Volume per atom of Dy2NiIr (Heusler) as a function of strain along [001] under uniaxial stress

The strain along [001] under uniaxial stress is varied until the calculated volume per atom of Dy2NiIr (Heusler) comes within 0.005 Å³ of 18.687 Å³. All runs use PBEsol in VASP. Runs are restricted to the settings 0, +0.5, +1 and +1.5 %.

The first run, at 0 %, gives 18.582 Å³. At this stage the result was too low. It is known that stretching a crystal usually gives it more volume. Accordingly, the search moved to +0.5 %, where the calculated value was 18.599 Å³. The direction was correct, though the step was too small. At +1.5 %, further along, the result is 18.684 Å³. This result lies within the tolerance, and the search ended.